**Search among crystals that contain zinc for a target density of states near the Fermi level**

WC calculations in SIESTA are run one candidate at a time to find which of 11 crystals that contain zinc has a density of states near the Fermi level of 1.084 states/eV per atom, within 0.030 states/eV per atom. All calculations start from structures relaxed with PBE.

Each candidate's mean atomic mass is known beforehand and shown in the table below.

| candidate | structure | mean atomic mass (u) |
|---|---|---|
| ZnAl2GeC | P3m1 | 40.8 |
| ZnGeAsP | R3m | 61.0 |
| ScZnAuC2 | P-4m2 | 66.3 |
| ZnAl | R-3m | 46.2 |
| LiLa2ZnTl2 | P-6m2 | 126.5 |
| ZnCo3Si5 | P3m1 | 42.5 |
| Mg2Zn | P-62m | 38.0 |
| LiLa2ZnIn2 | P-6m2 | 96.6 |
| TiZn2Ni2Au | P4mm | 82.2 |
| Mn2ZnAu | P4/mmm | 93.1 |
| ZnCo | NiAs type | 62.2 |

In earlier results for crystals that contain zinc, crystals with a higher mean atomic mass mostly show a higher density of states near the Fermi level, and the candidates are chosen accordingly.

1. Starting with Mg2Zn, the density of states near the Fermi level comes out as 0.350 states/eV per atom.
2. Since the result is too low, LiLa2ZnIn2 is chosen for its higher mean atomic mass (96.6 u). It gives 1.112 states/eV per atom.

This is within the tolerance of the target, so this crystal is the one sought.